You want to know which of 13 crystals that contain tin comes to a maximum zone-centre phonon frequency without LO shift of 223.96 cm⁻¹, give or take 30.00 cm⁻¹. I work through them one at a time with SevenNet-l3i5 in SevenNet.

From earlier calculations, the candidates have the following values of bulk modulus.

| candidate | structure | bulk modulus (GPa) |
|---|---|---|
| Zn3Sn2PbP6 | P-4m2 | 59 |
| SnSiO4 | F-43m | 98 |
| Si2Ge3Sn | I-4m2 | 67 |
| Cs2GeSnI6 | P4/m | 13 |
| Ba3Zr2SnO9 | Cmmm | 147 |
| Sr2HfSnN4 | C2/m | 137 |
| CuAu2Sn3 | R-3c | 75 |
| Ni3PtSi2Sn2 | Pm | 132 |
| Rb2Sn2O5 | P4/mmm | 75 |
| Cu2AgAuSn4 | P3m1 | 68 |
| SiSn3O8 | C2 | 105 |
| Si3SnO8 | Immm | 229 |
| ZnAl6SnN8 | Pm | 178 |

Among crystals that contain tin, a higher bulk modulus mostly goes with a higher maximum zone-centre phonon frequency without LO shift, according to earlier results. That guides which candidate I try. First comes SiSn3O8. Its maximum zone-centre phonon frequency without LO shift is 861.71 cm⁻¹. Since the result lies above the target, I pick Cs2GeSnI6, whose bulk modulus is lower at 13 GPa. It gives 125.90 cm⁻¹. Since the result lies below the target, I pick Zn3Sn2PbP6, whose bulk modulus is higher at 59 GPa. It gives 316.41 cm⁻¹. The search stops here. Going by the results and the rule that guides the search, the crystal we want has a bulk modulus from 13 GPa to 59 GPa. No remaining candidate falls there, and the nearest value I find is 316.41 cm⁻¹, for Zn3Sn2PbP6.